# Zr (hcp): setting the mean nearest-neighbour distance by thickness of a film with (11-20) faces

The goal is the thickness of a film with (11-20) faces at which Zr (hcp) has a mean nearest-neighbour distance of 3.0266 Å, to within 0.0040 Å. Runs use PET-OMAD-S in UPET 0.3.1. Runs are restricted to 4.8, 6.5, 8.1 and 9.7 Å, and no other settings can be requested.

We start at 4.8 Å and obtain 2.9600 Å. 6.5 Å is tried next and gives 2.9817 Å. It was the only direction left, because the first run used an extreme setting and its value was too low. The direction was right, the step too short. At 9.7 Å, further on, the result is 3.0382 Å. The runs at 6.5 Å and 9.7 Å lie on either side of the target. A run at 8.1 Å in between gives 3.0290 Å. The search ends at 8.1 Å with 3.0290 Å, matching 3.0266 Å, after four runs.